Which strain along [100] under uniaxial stress brings the density of MgSiO3 (Cmcm) to 4.036 g/cm³, give or take 0.006 g/cm³? The calculations below, done with PBEsol in VASP, settle it. Runs were only possible at -1.2, 0, +1.2 and +2.4 %, so the answer is limited to those points.

First try: 0 %, which gives 4.078 g/cm³. Here the physics helps: stretching a crystal usually lowers its density. With the current value too high, the search moves to +2.4 %, giving 4.002 g/cm³. Based on a straight line through the previous two runs, about +1.3 % should do it. Running at +1.2 %, the nearest option, gives 4.040 g/cm³. That matches 4.036 g/cm³ within tolerance, so the search is done.